### Biaxial strain in the (111) plane needed for a given volume per atom in Cr3PtN (Pm-3m)

Which biaxial strain in the (111) plane gives Cr3PtN (Pm-3m) a volume per atom of 11.8 Å³, within 0.1 Å³? Runs with MACE-MPA-0 in MACE settle it. The available settings are 0, +1.2, +2.4 and +3.6 %, and no others can be run.

At 0 % the result is 11.2 Å³. The value so far is too low. Since stretching a crystal usually gives it more volume, the next setting is +1.2 %. It gives 11.4 Å³.

A straight line through the last two runs reaches the target at about +3.6 %. The nearest available setting is +3.6 %, which gives 11.8 Å³. This meets the target of 11.8 Å³ within the tolerance, and the search ends after three runs.

The table gives every run from this text in the order it was made.

```
strain (%)  volume per atom (Å³)
0                           11.2
1.2                         11.4
3.6                         11.8
```